Task: find the pressure at which the heat capacity at 300 K of BP (wurtzite) reaches 14.4 J/(K·mol of atoms), within 0.1 J/(K·mol of atoms). Calculations with PET-OMAD-S in UPET. Runs are available only at 0, 4, 8 and 16 GPa.

The first calculation, at 0 GPa, gives 15.1 J/(K·mol of atoms). Result of the first run is above the target. That run already sat at the limit of the range, so the search can only move one way. 4 GPa gives 14.8 J/(K·mol of atoms). From a linear fit to the last two runs, target near 9.3 GPa. Closest setting 8 GPa gives 14.6 J/(K·mol of atoms). The last step helped but did not reach the target, so 16 GPa is next. It gives 14.1 J/(K·mol of atoms). Neither 8 GPa nor 16 GPa gives a value within tolerance, although the target of 14.4 J/(K·mol of atoms) lies between the two results and no setting exists between them. 8 GPa is nearer, at 14.6 J/(K·mol of atoms). Interpolated setting for the target: about 11.2 GPa.